### Locating a crystal with a specified defect formation energy among calcium vacancies

The aim is to find, among 17 calcium vacancies, one with a defect formation energy of 4.40 eV within 0.30 eV. Candidates are calculated one by one using PBEsol in VASP 6.6.1. The candidates and their outward shift of the neighbours, as found in earlier calculations, are as follows.

| candidate | crystal structure | defect | mean outward shift of neighbours (Å) |
|---|---|---|---|
| CaHfO2F2 | R3m | Ca vacancy, cell of 23 atoms | 0.11 |
| CaAl2 | cubic Laves | Ca vacancy, cell of 23 atoms | -0.02 |
| CaCN2 | R-3m | Ca vacancy, −0.5% biaxial strain in the (0001) plane, cell of 31 atoms | 0.24 |
| CaPbF4 | R-3m | Ca vacancy, −1% biaxial strain in the (0001) plane, cell of 23 atoms | 0.42 |
| CaZn2P2 | C2/m | Ca vacancy, +1.5% biaxial strain in the (10-10) plane, cell of 29 atoms | 0.00 |
| Ca2BrN | R-3m | Ca vacancy, cell of 27 atoms | 0.23 |
| Ca4Te3Se | Pm-3m | Ca vacancy (next to 6 Te), cell of 31 atoms | -0.02 |
| CaPd3O4 | Pm-3n | Ca vacancy, cell of 31 atoms | 0.11 |
| CaMnSi | P4/nmm | Ca vacancy, cell of 23 atoms | -0.02 |
| CaPd2 | cubic Laves | Ca vacancy, cell of 23 atoms | -0.06 |
| CaMg4O5 | R-3m | Ca vacancy, cell of 39 atoms | 0.09 |
| Ca3SiO | Imma | Ca vacancy (11-fold site), cell of 29 atoms | 0.09 |
| Rb2Ca2SbAs | P4mm | Ca vacancy, +1.5% biaxial strain in the (001) plane, cell of 23 atoms | 0.12 |
| CaHfAs2 | R-3m | Ca vacancy, −0.5% biaxial strain in the (0001) plane, cell of 27 atoms | -0.05 |
| CaTaFe4 | F-43m | Ca vacancy, cell of 23 atoms | -0.10 |
| CaRh2 | cubic Laves | Ca vacancy, cell of 23 atoms | -0.02 |
| Ca2Pd3Ge | R-3m | Ca vacancy, cell of 23 atoms | -0.05 |

The search draws on a trend seen in earlier results for calcium vacancies, where a larger outward shift of the neighbours mostly comes with a higher defect formation energy.

The calculation for the Ca vacancy in CaMnSi, the first candidate, yields a defect formation energy of 2.62 eV. As the value falls short of the target, a crystal with a larger outward shift of the neighbours is chosen next. This is the Ca vacancy in CaMg4O5, at 0.09 Å, and the result is 7.68 eV. The last two results, joined by a straight line, indicate an outward shift of the neighbours of around 0.02 Å. The closest candidate still available is the Ca vacancy in CaZn2P2 (0.00 Å). Its result is 4.31 eV. That matches the target within the tolerance, and the search stops.